Finding the pressure that gives ZnSnN2 (R3m) the lattice parameter c we want

At what pressure does the lattice parameter c of ZnSnN2 (R3m) reach 16.259 Å, to within 0.020 Å? In this example we answer that question with PBEsol calculations in VASP 6.6.1. Only the following settings are available for the runs: 0, 3, 6 and 9 GPa.

Starting at 0 GPa, we obtain 16.381 Å.

At the moment the value is too high. It helps to recall that pressure usually shortens the lattice parameters. Following this, we choose 6 GPa, and the result is 16.134 Å.

The last two runs define a straight line, which crosses the target near 3.0 GPa. The closest setting on offer is 3 GPa. It gives 16.252 Å.

The result is close enough to the target value of 16.259 Å, so no further runs are needed.